This search looks among 11 crystals of space group P3m1 that contain sulfur for a band gap of 1.523 eV within 0.060 eV. Each candidate is calculated in turn with LDA in CP2K.

The table gives the known mean atomic mass of every candidate.

| candidate | mean atomic mass (u) |
|---|---|
| Ga2SeS | 62.6 |
| ZnCd2S3 | 64.4 |
| Ga8Te3Se3S2 | 77.6 |
| Hg4TeSeS2 | 134.1 |
| MgZn3SeS3 | 49.4 |
| MgHgS2 | 72.3 |
| Zn2Cd2SeS3 | 66.3 |
| MgZnS2 | 38.5 |
| Al8Te2Se3S3 | 50.3 |
| MgCdS2 | 50.2 |
| ZnHgS2 | 82.5 |

Guiding the choice is a rule from earlier results for crystals of space group P3m1 that contain sulfur: as mean atomic mass rises, band gap mostly falls.

For the first candidate, Zn2Cd2SeS3, the band gap comes out at 0.571 eV. The value lies below the target. A candidate with a lower mean atomic mass is needed. MgZnS2, at 38.5 u, gives 2.259 eV. Next, Al8Te2Se3S3 is chosen, since its mean atomic mass of 50.3 u lies nearest to the 50.6 u given by a straight line through the last two results. It gives 0.555 eV. Joining the last two results by a straight line gives a mean atomic mass of about 43.6 u. MgZn3SeS3, with 49.4 u, is nearest among those left and yields 1.529 eV. The search is complete after four runs, since this crystal meets the target.